At what pressure does the lattice parameter a of YGa2InN4 (Pmmm) come to 3.1910 Å, within 0.0050 Å? This is answered by calculations with PBEsol, carried out in VASP 6.6.1. Calculations exist at 0, 5, 10 and 15 GPa. Settings in between were not run.

The search starts at 0 GPa, where the result is 3.2264 Å. Because pressure usually shortens the lattice parameters, a value that is too high tells us which side to search next. The next setting is 10 GPa, with a result of 3.1773 Å. A straight line through the last two runs reaches the target at about 7.2 GPa. The nearest available setting is 5 GPa, which gives 3.2004 Å. The search ends without a match. Of the available settings, 5 GPa and 10 GPa are neighbours, and their results fall on either side of 3.1910 Å. Neither lies within the tolerance. The nearer one is 5 GPa, at 3.2004 Å. Interpolating linearly between them gives about 7.0 GPa for the target.